The task is to find, among 17 crystals of space group Cmmm that contain oxygen, one with a density of 6.2 g/cm³ to within 0.3 g/cm³. I run PBE in VASP 6.6.1 for one candidate after another.

Below, each candidate is listed with its mean atomic mass, which I already have.

| candidate | mean atomic mass (u) |
|---|---|
| MgCd3O4 | 53.19 |
| ZnTe3O | 92.84 |
| Ta2SiOF2 | 74.00 |
| ScNb2O3 | 46.46 |
| Nd4O | 118.59 |
| BaTiO3 | 46.64 |
| Zn3CdO | 64.91 |
| Ta2SiO3 | 73.00 |
| ScWSe2O2 | 69.79 |
| Mg2CdO3 | 34.84 |
| MgO | 20.15 |
| SnSiO4 | 35.13 |
| BaO3 | 46.33 |
| Hf3SiO8 | 57.63 |
| Lu4ZrO | 134.52 |
| Be2H3O | 6.17 |
| SrAlO4 | 29.77 |

In earlier results for crystals of space group Cmmm that contain oxygen, the density was mostly higher when the mean atomic mass was higher. This guides the search.

1. The first candidate is MgO, with a density of 1.9 g/cm³.
2. That is too low, so I take a crystal with a higher mean atomic mass next: ZnTe3O, whose mean atomic mass is 92.84 u. It gives 6.2 g/cm³.

This crystal meets the target, and I end the search.